Among 11 crystals that contain niobium, we search for one with a mean nearest-neighbour distance of 2.5669 Å, within 0.0300 Å. Candidates are calculated one at a time with GFN1-xTB in tblite. Each candidate's mean atomic mass is already available, as listed below.

```
candidate           mean atomic mass (u)
NbMo3Se2S6 (Pm)                       61
NbRu3O8 (Cmmm)                        44
Ta2NbSi9C12 (P31m)                    35
NbW3SeS7 (Pm)                         79
NbW7 (C2/m)                          172
NbWMo2Se8 (Pmm2)                      92
NbRu11 (R32)                         100
NbWMo2S8 (Cm)                         60
NbMo3Se8 (P-6m2)                      84
Nb7V (I4/mmm)                         88
NbW6 (Fmmm)                          171
```

For crystals that contain niobium, earlier results show mean atomic masses and mean nearest-neighbour distances rising together in most cases, and the choice of candidates follows this.

1. NbRu3O8 comes first and gives 1.9449 Å.
2. Too low, so we move to a higher mean atomic mass: NbW6, with 171 u, gives 2.7785 Å.
3. Since the value exceeds the target, NbRu11 follows, with a lower mean atomic mass (100 u) and a result of 2.6788 Å.
4. The result is too high. Next is NbMo3Se8, whose mean atomic mass is lower (84 u), giving 2.5685 Å.

This crystal satisfies the target within tolerance and is the one sought.